# Finding the pressure at which Na3Sb (P6_3/mmc) reaches a target band gap

At which pressure the band gap of Na3Sb (P6_3/mmc) comes to 1.157 eV, within 0.009 eV, is settled here by calculations with r2SCAN in GPAW 26.7.0. Within this work, runs are possible at 0, 0.5, 1 and 1.5 GPa and at no other settings.

At 0 GPa, the first run yields 0.981 eV. Because the opening run already used the outermost setting and came out too low, the search could move in one direction only. The next run used 1 GPa, with the result 1.103 eV.

From a straight line through the last two points, about 1.44 GPa should reach the target. Running at the nearest setting, 1.5 GPa, gives 1.159 eV. With this value inside the tolerance, the search is complete after three runs.